**Picking a crystal by its elastic constant C33 from crystals that contain magnesium**

Among 8 crystals that contain magnesium, which reaches an elastic constant C33 of 234.7 GPa to within 8.0 GPa? SIESTA calculations with PBEsol+D3, one candidate at a time, will tell.

The mean nearest-neighbour distance of each candidate is known from earlier calculations:

| candidate | structure | mean nearest-neighbour distance (Å) |
|---|---|---|
| MgBr2 | CdI2 type | 2.6750 |
| MgCdSe2 | R3m | 2.5818 |
| MgCdS2 | R3m | 2.4613 |
| MgI2 | CdI2 type | 2.9180 |
| MgBe2As2 | P-3m1 | 2.3619 |
| MgGaInO4 | R3m | 1.9914 |
| MgBe2N2 | P-3m1 | 1.8455 |
| MgCdTe2 | R3m | 2.7823 |

The mean nearest-neighbour distance serves as a guide here, since earlier results for crystals that contain magnesium show that a larger mean nearest-neighbour distance mostly comes with a lower elastic constant C33.

1. The calculation for MgBe2N2, the first candidate, yields 456.5 GPa.
2. Since that is too high, MgCdS2, with a larger mean nearest-neighbour distance of 2.4613 Å, is next. Result: 91.7 GPa.
3. Since that is too low, MgGaInO4, with a smaller mean nearest-neighbour distance of 1.9914 Å, is next. Result: 234.6 GPa.

The crystal fits the target 234.7 GPa. The search is finished.